# Crystals that contain phosphorus with a given band gap

Which of 9 crystals that contain phosphorus has a band gap of 1.17 eV, within 0.05 eV? The band gap is calculated for one candidate at a time with LDA in CP2K. The calculations use structures relaxed earlier with PBEsol. The mean atomic mass of each candidate is already known:

| candidate | structure | mean atomic mass (u) |
|---|---|---|
| Ga3InAsP3 | Cm | 61.5 |
| Ca3BiPO8 | R3m | 37.6 |
| B3PN2 | Cm | 15.2 |
| GaInSbP | Cm | 84.3 |
| B2PN | Pmc2_1 | 16.7 |
| Al2In2As3P | Cm | 67.4 |
| Ga3Bi2P | Imm2 | 109.7 |
| AlGaPN | P3m1 | 35.4 |
| NaLaZn4P4 | P2/m | 54.7 |

Among crystals that contain phosphorus, a higher mean atomic mass has mostly gone with a smaller band gap in earlier results. The choice of candidates follows this rule.

The first calculation, of GaInSbP, yields 0.00 eV.

Since the value is too low, B2PN follows, with its lower mean atomic mass of 16.7 u. The result is 0.84 eV.

Too low, so the search turns to a lower mean atomic mass, choosing B3PN2 (15.2 u), which gives 1.17 eV.

This meets the target of 1.17 eV within the tolerance, so the crystal is the one looked for.